### Reaching a wanted minimum direct gap in Ba2TaBiO6 (Pmm2) by adjusting the strain along [010] under uniaxial stress

The question for Ba2TaBiO6 (Pmm2) is this: at which strain along [010] under uniaxial stress does its minimum direct gap come to 2.242 eV, within 0.006 eV? Calculations with vdW-DF-C09 in SIESTA 5.4.2 will tell us. The crystal structures used here had been relaxed beforehand with PBEsol. The only settings at which we can run the calculation are -3, -2, -1 and 0 %.

The first run, at 0 %, gives 2.200 eV. The first run was made at one end of the range of settings, and its value came out too low. Only settings on one side of it are left to try, so we turn next to -2 %, which gives 2.256 eV. We know now that the target lies between the values at -2 % and 0 %. A run at -1 %, in between, gives 2.224 eV. The target of 2.242 eV falls between the results for -2 % and -1 %, two adjacent settings, and neither is close enough to count. We therefore report the closer one, -2 %, with 2.256 eV, and note that a linear estimate puts the target at about -1.6 %.